The task is to pick, from 10 sheets that contain titanium, the one whose energy above the bulk is 0.40 J/m² within 0.01 J/m². We work through the candidates one by one, using PBE+D3(BJ) in VASP.

Before we start, it helps to look at the mean nearest-neighbour distance of each candidate, which is known from earlier calculations.

```json
[
  {"candidate": "TiCl3", "form": "2 layers", "mean nearest-neighbour distance (Å)": 2.41},
  {"candidate": "TiVTe4", "form": "2 layers", "mean nearest-neighbour distance (Å)": 2.71},
  {"candidate": "Ti2Br3Cl3", "form": "single layer", "mean nearest-neighbour distance (Å)": 2.45},
  {"candidate": "Ti2Sn2SeS7", "form": "single layer", "mean nearest-neighbour distance (Å)": 2.47},
  {"candidate": "TiWSe2S2", "form": "single layer", "mean nearest-neighbour distance (Å)": 2.45},
  {"candidate": "ZrTiSeS5", "form": "single layer", "mean nearest-neighbour distance (Å)": 2.34},
  {"candidate": "ZrTiTeSe3", "form": "2 layers", "mean nearest-neighbour distance (Å)": 2.62},
  {"candidate": "TiTaTe2S2", "form": "single layer", "mean nearest-neighbour distance (Å)": 2.55},
  {"candidate": "Ti5AlI2", "form": "2 layers", "mean nearest-neighbour distance (Å)": 2.79},
  {"candidate": "HfTiSe2S2", "form": "3 layers", "mean nearest-neighbour distance (Å)": 2.49}
]
```

A useful pattern from earlier results: among sheets that contain titanium, a larger mean nearest-neighbour distance mostly comes with a higher energy above the bulk. We will use this as a guide. We start with TiCl3. The calculation gives 0.25 J/m². We are below the target, so we go to TiTaTe2S2, whose mean nearest-neighbour distance of 2.55 Å is larger. This gives 0.54 J/m². From a linear estimate through the last two points, the target lay near a mean nearest-neighbour distance of 2.48 Å. The nearest candidate left was Ti2Sn2SeS7, with 2.47 Å. Its result was 0.40 J/m². We are now close enough to the target of 0.40 J/m², and this crystal is the one we wanted.